Using VASP with PBEsol, we search for the strain along [110] under uniaxial stress that gives MgZnSi2As4 (I-4) a mean nearest-neighbour distance of 2.389 Å, accepting any result within 0.001 Å of this value. The setup permits computations at -3.6, -2.4, -1.2 and 0 %, and no further settings are included in the series.

At 0 %, the starting point of the search, the result is 2.404 Å. As the current result is too high and stretching a crystal usually moves its atoms apart, the search continues on the side this indicates, with -2.4 %. That run gives 2.395 Å. Drawing a straight line through the two most recent results, we estimate that the target is reached near -4.0 %. We therefore run at -3.6 %, the closest available setting, and obtain 2.389 Å. With this value inside the tolerance, the search is complete after three runs.